Share of Y replaced by Sc as a control on the volume per atom of Cs2YAsSe (P-6m2)

The aim here is to find the share of Y replaced by Sc at which Cs2YAsSe (P-6m2) attains a volume per atom of 39.369 Å³, to within 0.200 Å³. The volume per atom is computed with PET-OMAD-S in UPET 0.3.1. Calculations are available only at the following settings: 0, 33.3, 66.7 and 100 %.

Starting at 33.3 %, the result is 42.529 Å³. As the result is too high and the direction of change is not yet known, a second calculation at 66.7 % follows, giving 41.051 Å³. The direction was correct, though the step was not large enough. At 100 %, further on, the value is 39.409 Å³. This meets the target of 39.369 Å³ within the tolerance, which concludes the search after three runs.